Density of Ge7C (C2/m) as a function of biaxial strain in the (001) plane

This entry determines the biaxial strain in the (001) plane at which Ge7C (C2/m) attains a density of 5.375 g/cm³, within a tolerance of 0.008 g/cm³. The calculations use PET-OMAD-S and were run in UPET. Calculations can be performed only at the following settings: 0, +0.75, +1.5 and +2.25 %.

The search begins at 0 %, where the value obtained is 5.484 g/cm³. The next run uses +0.75 % and gives 5.429 g/cm³. This setting was chosen because the value so far was too high, and stretching a crystal usually lowers its density. A straight line through the last two runs reaches the target at about +1.49 %. The nearest available setting is +1.5 %, which gives 5.370 g/cm³. The deviation from the target is within the tolerance, and the search ends here.